Candidates from 12 crystals that contain niobium are calculated one by one with WC in SIESTA until one has a maximum zone-centre phonon frequency without LO shift of 849 cm⁻¹ within 20 cm⁻¹.

The table lists the volume per atom of each candidate from previous calculations.

| candidate | structure | volume per atom (Å³) |
|---|---|---|
| Nb2S5 | I4/mmm | 34.0 |
| NbMo4 | Fmmm | 15.9 |
| NbMnAlCo | F-43m | 12.9 |
| Li2NbSe2 | P-4m2 | 21.0 |
| Sr2NbPbO6 | P4/mmm | 14.9 |
| TaNbAl6 | Cmmm | 15.7 |
| TaNbC2 | P4/mmm | 11.1 |
| Ta3Nb | Cmmm | 17.7 |
| Nb4GeC3 | P-43m | 16.2 |
| Nb3V3Sn2 | R32 | 16.8 |
| NbAlO4 | P2/c | 10.1 |
| ScNbB4 | P6/mmm | 9.4 |

The choice uses the trend found earlier for crystals that contain niobium: a larger volume per atom mostly comes with a lower maximum zone-centre phonon frequency without LO shift. We start with NbMo4, whose maximum zone-centre phonon frequency without LO shift comes out as 258 cm⁻¹. Too low. The next candidate has a smaller volume per atom: ScNbB4, at 9.4 Å³, gives 847 cm⁻¹. The search therefore ends here, with this crystal as the one sought.